The change in volume per atom of point defects in crystals that contain nitrogen and the search for a target value

Here 10 point defects in crystals that contain nitrogen are screened for a change in volume per atom of 1.9 %, within 0.2 %. The change in volume per atom of each candidate is computed separately with PBEsol in VASP.

The candidates are listed below together with their distance to the site's neighbours. Each value is taken from earlier calculations.

```
candidate   crystal structure                      defect  mean distance to neighbours (Å)
AlIn2N3                    Cm                      25% Si                            1.825
TaNbCN                   P3m1   P-doped, cell of 32 atoms                            2.356
LiSiNO                 Pca2_1  Mn-doped, cell of 32 atoms                            2.092
Si3Ge3N8                   Cc   B-doped, cell of 28 atoms                            1.606
Fe3N                   P6_322   O-doped, cell of 24 atoms                            1.938
Sc3In2N5                 C2/m                       20% C                            2.302
AlGa3In2N6               P3m1  Se-doped, cell of 48 atoms                            2.422
WMoN2                    P3m1                      25% Ta                            2.183
Ca3SbN                  Pm-3m  Se-doped, cell of 35 atoms                            3.411
VWCN                      R3m                       25% O                            2.277
```

Earlier results for point defects in crystals that contain nitrogen show that those with a larger distance to the site's neighbours mostly have a larger change in volume per atom. This guides the choice of candidates. The first calculation is for AlIn2N3 with 25% Si. It yields a change in volume per atom of -0.2 %. Since the result is too low, VWCN with 25% O is chosen next for its larger distance to the site's neighbours of 2.277 Å. It yields 1.3 %. Line through the last two results: distance to the site's neighbours ≈ 2.458 Å. Nearest candidate left is Se-doped AlGa3In2N6 at 2.422 Å. It gives 3.7 %. A straight line through the last two results puts the target at a distance to the site's neighbours of about 2.313 Å. Of the crystals left, Sc3In2N5 with 20% C comes nearest (2.302 Å) and gives 2.2 %. The four runs did not yield a crystal that meets the target of 1.9 %. On the basis of the results and the search rule, such a crystal would have a distance to the site's neighbours between 2.277 Å and 2.302 Å. There is no remaining candidate in that range. The closest value obtained was 2.2 %, for Sc3In2N5 with 20% C.